A screen of crystals that contain zinc for a chosen formation energy

Goal: a formation energy of -1.72 eV/atom, within 0.05 eV/atom. Candidates: 12 crystals that contain zinc. Method: PBE+U in VASP 6.6.1, one candidate per run. Each candidate has a known mean atomic mass, as follows:

| candidate | structure | mean atomic mass (u) |
|---|---|---|
| Zn3FeCo3O8 | C2/m | 37 |
| Zn4CrInO7 | P6_3/mmc | 42 |
| Rb3ZnNi2F9 | P4/mmm | 41 |
| EuZnSe2 | Pnma | 94 |
| Eu2Zn2Al7Rh3 | Cmcm | 67 |
| ZnFeCoO4 | P4_122 | 35 |
| V3ZnO6 | Cmmm | 31 |
| SrGd2ZnSe5 | I4/mcm | 96 |
| KVZnF7 | Cmcm | 29 |
| Ca3ZnCrO6 | R-3c | 30 |
| ZnCdFeF6 | Cc | 39 |
| Zn2In2Co2O7 | P6_3/mmc | 45 |

We use a trend from earlier results. In crystals that contain zinc, the formation energy is mostly higher when the mean atomic mass is higher.

The search begins with Eu2Zn2Al7Rh3, which gives -0.59 eV/atom. The result is above the target. Next: a crystal with a lower mean atomic mass, namely Ca3ZnCrO6 (30 u). Result: -2.70 eV/atom. From a straight line through the two most recent points, a mean atomic mass of about 47 u is expected to meet the target. Among those left, Zn2In2Co2O7 (45 u) is nearest, and its result is -1.65 eV/atom. A straight line through the last two results reaches the target at a mean atomic mass near 44 u. The closest candidate still left is Zn4CrInO7 (42 u), which gives -1.87 eV/atom. Result: no match. By the search rule and the data so far, the mean atomic mass should lie between 42 u and 45 u. The remaining candidates all fall outside this range. Closest result: Zn2In2Co2O7, with -1.65 eV/atom.